Which biaxial strain in the plane normal to [001] gives CaF2 (fluorite) the wanted band gap

For CaF2 (fluorite), we look for the biaxial strain in the plane normal to [001] at which the band gap equals 7.31 eV to within 0.02 eV. Each run uses PBEsol in the unnamed plane-wave code. The available runs cover -1.45, 0, +0.62 and +2.25 % and no other settings.

At 0 %, the first result is 7.25 eV. This is too low, and one run does not show which way to go. A second run at +0.62 % gives 7.15 eV. Wrong direction: the next run goes to -1.45 %, on the opposite side, and yields 7.31 eV. This is within the tolerance, so the search stops here.